Task: find the biaxial strain in the (001) plane at which the density of Pt6Si2Ge (Fmmm) reaches 15.20 g/cm³, within 0.02 g/cm³. Calculations with PET-OMAD-S in UPET 0.3.1. Runs are available only at -0.8, 0, +0.8 and +1.6 %.

The first calculation, at 0 %, gives 15.33 g/cm³.
+1.6 % was chosen next because stretching a crystal usually lowers its density and the value so far is too high. It gives 15.05 g/cm³.
A line through the last two results gives about +0.74 %. Nearest setting is +0.8 %, result 15.19 g/cm³.
The result is close enough to 15.20 g/cm³. Search ends.